Target: a maximum zone-centre phonon frequency without LO shift of 458 cm⁻¹, within 20 cm⁻¹. Candidates: 12 crystals that contain oxygen. Each is calculated with PBEsol in VASP, one at a time.

For each candidate, the mean nearest-neighbour distance from earlier calculations is shown in the table.

| candidate | structure | mean nearest-neighbour distance (Å) |
|---|---|---|
| ScPb2BiO6 | Fm-3m | 2.2268 |
| CdCu3O4 | Pm-3m | 2.1752 |
| SbAsO4 | I4_1/a | 1.8314 |
| LiTa2HO6 | R3 | 1.7966 |
| BaSb2O6 | P-31m | 2.0848 |
| SrSnB2O6 | R-3 | 1.5645 |
| Sc2AlInO6 | R3 | 1.9766 |
| Ca2ScNbO6 | Pmm2 | 2.0069 |
| Ba2LaAsO6 | Fm-3m | 2.1354 |
| ZrHf2TiO8 | Cmmm | 2.0154 |
| Ca3CdO4 | Cmmm | 2.3619 |
| TiZnO3 | C2/m | 1.8555 |

The choice is guided by earlier results for crystals that contain oxygen. In these, the maximum zone-centre phonon frequency without LO shift is mostly lower where the mean nearest-neighbour distance is larger. We start with TiZnO3, which gives 810 cm⁻¹. To bring the value down, a crystal with a larger mean nearest-neighbour distance is chosen. This is ScPb2BiO6 (2.2268 Å), which gives 754 cm⁻¹. This is too high. A crystal with a larger mean nearest-neighbour distance is next: Ca3CdO4, with 2.3619 Å. It gives 468 cm⁻¹. This is the crystal sought. The search ends after three runs.